Question: which share of Zr replaced by Hf brings the bulk modulus of Zr3Ti5N4 (Amm2) to 189 GPa, within 1 GPa? We use PET-OMat-S calculations in UPET to find out. The available settings are 0, 33.3, 66.7 and 100 %. No other values can be used.

Run 1 is at 0 %. We get 183 GPa.

The result of the first run, at an end setting, is too low. This leaves settings on one side only. So 66.7 % is the next choice. It gives 189 GPa. We are close enough to 189 GPa now, so we stop. In total we made two runs.